Selecting from crystals of space group P3m1 that contain chlorine by longitudinal speed of sound

Which of 9 crystals of space group P3m1 that contain chlorine has a longitudinal speed of sound of 3.5 km/s, within 0.1 km/s? We calculated the longitudinal speed of sound with PET-OMat-S in UPET, one candidate at a time. The table lists the mean atomic mass of each candidate, which was already known.

```
candidate   mean atomic mass (u)
Cd2AsCl                     83.8
MgCdAsCl                    61.8
Cu2NCl                      44.1
Fe2NCl                      40.3
CoNiPCl                     46.0
Cd2PCl                      72.8
Co2NCl                      41.8
Cs3SbAsCl9                  65.3
Sr2SbCl                     83.1
```

We guided the choice by a trend seen in earlier results for crystals of space group P3m1 that contain chlorine. Those with a higher mean atomic mass mostly show a lower longitudinal speed of sound. Cd2PCl was calculated first. It gives 3.0 km/s. The value is too low. The next candidate, MgCdAsCl, has a lower mean atomic mass of 61.8 u and gives 3.5 km/s. MgCdAsCl gives 3.5 km/s, which meets the target of 3.5 km/s. In total we made two runs.